Goal: the pressure at which HfW2CN2 (P3m1) has a lattice parameter a of 3.0564 Å, within 0.0020 Å. Calculations with PET-OMat-S in UPET. The settings are limited to 0, 3, 6, 9 and 12 GPa.

Run 1, at 0 GPa, gives 3.0959 Å.
Pressure usually shortens the lattice parameters. With the value too high, this points to 3 GPa, which gives 3.0855 Å.
The last two points, joined by a straight line, give about 11.4 GPa. Closest available is 12 GPa, giving 3.0561 Å.
That meets the target of 3.0564 Å within tolerance after three runs. Search complete.